## Finding a crystal with a chosen effective electron mass among crystals that contain arsenic

Which of 10 crystals that contain arsenic had an effective electron mass of 0.37 mₑ, within 0.02 mₑ? To find out, we calculated the effective electron mass of one candidate at a time, using mBJ in VASP. Before these calculations, the crystal structures had been relaxed with r2SCAN. The following table shows the minimum direct gap for each candidate, taken from earlier calculations.

```
candidate,structure,minimum direct gap (eV)
AlGa2As3,Cm,1.72
CsZnAs3O6,R3,4.50
Cs3As,Fm-3m,1.69
MgSiAs2,I-42d,1.90
In4AsP3,I-42m,1.28
LiAl3As2Se2,P-4m2,2.66
Al2Ga2SbAs2P,Aem2,1.57
MgSiAs2O8,Amm2,4.05
AlIn2As3,Imm2,1.18
AlAs,zinc blende,2.90
```

Among crystals that contain arsenic, a larger minimum direct gap had mostly gone together with a larger effective electron mass in earlier results. This pattern helped us decide which candidate to try.

1. We began with In4AsP3 and obtained an effective electron mass of 0.10 mₑ.
2. This was too low, so next we chose a crystal with a larger minimum direct gap: AlAs, whose minimum direct gap is 2.90 eV. It gave 0.36 mₑ.

The value lay within the tolerance, so this crystal was the one, and the search was complete after two runs.